This search covers 9 crystals that contain oxygen. The target density is 7.732 g/cm³, within 0.100 g/cm³. Candidates are calculated one after the other with PBEsol in GPAW. For every candidate, the mean atomic mass is known in advance. It is listed below.

| candidate | structure | mean atomic mass (u) |
|---|---|---|
| HfGeO4 | Cmmm | 53 |
| BSbO4 | I4_1/amd | 33 |
| Hf2TiP2O | I4/mmm | 80 |
| ZrHfSi2O8 | I-4m2 | 38 |
| AuBiO2 | P3m1 | 109 |
| Ba3Hf2TiO9 | P-3m1 | 64 |
| TiFeRuBiO6 | R3 | 51 |
| ZnFe2Co3O8 | Imm2 | 34 |
| LaY3Al4O12 | Im-3m | 35 |

The choice uses a trend seen before in crystals that contain oxygen. Crystals of this kind with a higher mean atomic mass mostly have a higher density.

First candidate: LaY3Al4O12. Its density comes out at 5.746 g/cm³. Too low. So the next candidate has a higher mean atomic mass. This is Hf2TiP2O, at 80 u. Result: 8.666 g/cm³. A straight line through the last two results puts the target at a mean atomic mass of about 66 u. Closest among those left is Ba3Hf2TiO9 (64 u), which gives 7.694 g/cm³. The candidate Ba3Hf2TiO9 gives 7.694 g/cm³, which meets the target of 7.732 g/cm³. The search used three runs.